Calculations with PBE in ABINIT 10.8.3 are used to locate the strain along [0001] under uniaxial stress at which Al3GaO6 (R3) has a minimum direct gap of 4.518 eV, within 0.004 eV. Calculations are available only at -3, -2, -1 and 0 %.

The first run, at −2 %, gives 4.559 eV. The value exceeds the target, but one run alone does not reveal the direction to go. A second run at 0 % gives 4.602 eV.

The direction was wrong, so the setting is changed to −3 % on the other side. There the value is 4.516 eV. This lies within the tolerance, and the search ends after three runs.